Adjustment of pressure to a target lattice parameter c in Al2GaInN4 (P-6m2)

The target is a lattice parameter c of 8.77 Å for Al2GaInN4 (P-6m2), with a tolerance of 0.01 Å. The pressure is varied between runs, each calculated with PBEsol in VASP. At settings other than 0, 2, 4, 6 and 8 GPa, no runs could be done.

The first run, at 0 GPa, gives 8.97 Å. The current result is too high, and pressure usually shortens the lattice parameters. This fixes the side on which the next setting is chosen. At 2 GPa the calculation gives 8.91 Å.

A straight line fitted through the two latest points meets the target near 6.7 GPa. The closest setting available, 6 GPa, yields 8.81 Å. By a linear estimate based on the last two runs, the target lies at about 7.6 GPa. The next run is therefore at 8 GPa, with the result 8.77 Å. The deviation from the target is now within the tolerance, and the search is concluded.